Strain along [001] under uniaxial stress needed for a target uniaxial stress in MgO2 (Pa-3)

Task: find the strain along [001] under uniaxial stress at which the uniaxial stress of MgO2 (Pa-3) reaches -7.2 GPa, within 0.7 GPa. Calculations with HSE06 in the unnamed code. Runs are available only at -3, -1.5, +1.5 and +3 %.

Initial setting +3 %, result 6.1 GPa.

-1.5 % was chosen next because more stretching needs more tensile stress and the value so far is too high. It gives -3.6 GPa.

From a linear fit to the last two runs, target near -3.2 %. Closest setting -3 % gives -7.4 GPa.

This is within the tolerance around the target of -7.2 GPa, so the search ends here after three runs.